Finding the strain along [1-100] under uniaxial stress that gives Ru4Si3Ge (R3) a chosen uniaxial stress

We want the strain along [1-100] under uniaxial stress at which Ru4Si3Ge (R3) has a uniaxial stress of -7.45 GPa. A deviation of up to 0.70 GPa is acceptable. The calculations use r2SCAN in the unnamed code. Runs are available only at -2.4, -1.2, +1.2 and +2.4 %.

The starting point is +2.4 %. There the value is 6.23 GPa. At this point the value is too high. A known fact helps here: more stretching needs more tensile stress. It points the search toward +1.2 %. The value for +1.2 % is 3.25 GPa. A linear estimate from the last two runs points to about -3.1 %. The closest setting we can use is -2.4 %. The result there is -7.32 GPa. The result is close enough to -7.45 GPa. The search is complete after three runs.

All runs so far are collected below in the order in which they were carried out.

| strain (%) | uniaxial stress (GPa) |
|---|---|
| 2.4 | 6.23 |
| 1.2 | 3.25 |
| -2.4 | -7.32 |